At what share of In replaced by Al does the formation energy of In5Sb2As3 (Cm) come to -0.41 eV/atom, within 0.01 eV/atom? To answer this, we carried out PET-MAD-S 1.6 calculations with UPET 0.3.1. Only the settings 0, 20, 60, 80 and 100 % are accessible in these calculations.

We started at 60 %, which gives -0.38 eV/atom. Because the value is too high and one run gives no direction, we made a second run at 20 %. This yields -0.33 eV/atom.

A straight line through the last two runs reaches the target at about 84 %. The nearest available setting is 80 %, which gives -0.41 eV/atom. This is within the tolerance, so the search is complete.